Which of 9 crystals of space group Cm has an effective electron mass of 0.432 mₑ, within 0.008 mₑ? To answer this, the effective electron mass is computed for each candidate in turn, with PBE+D3(BJ) in VASP. These calculations used structures relaxed in advance with PBEsol.

The band gap of each candidate, known from earlier calculations, is listed in the following table.

\begin{tabular}{lr}
\hline
candidate & band gap (eV) \\
\hline
AlIn2Sb2P & 0.3 \\
AlGaInN3 & 1.3 \\
Zn5CdTeSeS4 & 1.0 \\
Ca5CdO6 & 2.4 \\
MgZnO2 & 2.0 \\
MgCd2HgTe4 & 0.8 \\
Rb3Ge3I6Br2Cl & 0.6 \\
Mg2GeSnO6 & 0.4 \\
MgCdSeS & 1.6 \\
\hline
\end{tabular}

For crystals of space group Cm, a larger band gap has in earlier results usually been accompanied by a larger effective electron mass. The next candidate was selected accordingly. The first calculation, for MgZnO2, yields an effective electron mass of 0.270 mₑ. The value falls short of the target. The next candidate therefore has a larger band gap: Ca5CdO6, at 2.4 eV, which gives 0.428 mₑ. Ca5CdO6 meets the target with 0.428 mₑ, after two runs.